So for Si2PbC3 (Imm2), we're looking for the strain along [010] under uniaxial stress where the mean nearest-neighbour distance comes out at 1.9320 Å, within 0.0008 Å. The runs are PBEsol+D3(BJ), done in VASP 6.6.1. The choices are 0, +0.8, +1.6 and +2.4 %. Those are the only settings we can run.

First run: 0 %. Result: 1.9268 Å. Our value is too low. Because stretching a crystal usually moves its atoms apart, the next step is +1.6 %. It gives 1.9372 Å. Draw a straight line through the last two runs. It hits the target at about +0.80 %. The nearest setting we can use is +0.8 %. There we get 1.9320 Å. This one is within the tolerance. So we are finished. It took three runs.

This table collects the runs we just went through, in order.

| strain (%) | mean nearest-neighbour distance (Å) |
|---|---|
| 0 | 1.9268 |
| 1.6 | 1.9372 |
| 0.8 | 1.9320 |